The search described here concerns the pressure at which the band gap of WMoSe3S (P2_1/m) attains 0.950 eV, allowing a deviation of 0.005 eV. It relies on calculations with r2SCAN+D3(BJ), run in GPAW. The set of permitted settings comprises 0, 0.5, 1 and 1.5 GPa and nothing beyond these.

An initial calculation at 0 GPa yields 0.986 eV.

Because the initial run employed an extreme setting and its result exceeded the target, the search can continue in one direction only. The setting 0.5 GPa is taken next and yields 0.948 eV.

With this result the target of 0.950 eV is met within the tolerance, and the search is complete.